Screening of crystals that contain tin for formation energy

Which of 11 crystals that contain tin has a formation energy of -0.816 eV/atom, within 0.060 eV/atom? The formation energy is calculated for one candidate at a time with optPBE-vdW in VASP. For each candidate the mean atomic mass is known beforehand:

```
candidate   structure  mean atomic mass (u)
Sn2TeS3          R-3m                    77
SiGe3Sn2         P3m1                    81
Ge3Sn           P-4m2                    84
PdSnCl6           R-3                    55
Sn2SeS3          R-3m                    69
Zn2SiSnAs4        I-4                    72
Sn4TeSeS6         R3m                    73
SnPb3O6            R3                    84
Mg2GeSnO6          R3                    34
NbSn3S8         P-3m1                    59
CaCoNiSn2       I-4m2                    79
```

Candidates are selected according to a trend among crystals that contain tin: earlier results show that a higher mean atomic mass mostly goes with a higher formation energy. For Sn2TeS3, the first candidate, the formation energy comes out as -0.378 eV/atom. The value is too high. Sn2SeS3 is calculated next, because its mean atomic mass of 69 u is lower. The result is -0.458 eV/atom. To lower the result, NbSn3S8, with a lower mean atomic mass of 59 u, is calculated next: -0.623 eV/atom. Too high, so the search turns to a lower mean atomic mass, choosing PdSnCl6 (55 u), which gives -0.820 eV/atom. This crystal is therefore the one sought, and the search ends.